Fe3Co3Ni4Pd2 (Cm): steering its volume per atom with the strain along [100] under uniaxial stress

We look for the strain along [100] under uniaxial stress that gives Fe3Co3Ni4Pd2 (Cm) a volume per atom of 12.03 Å³, within 0.01 Å³, using EAM calculations in LAMMPS. The available runs cover 0, +1.2, +2.4 and +3.6 % and nothing in between.

A first run at 0 % returns 11.88 Å³. The value so far is too low. Since stretching a crystal usually gives it more volume, the next setting to try is +1.2 %, which gives 11.93 Å³. A linear estimate based on the last two runs lands at about +3.6 %, so the next run uses +3.6 %, the nearest available setting. It gives 12.03 Å³. With the target reached within the tolerance, no further runs are needed. In total the search took three runs.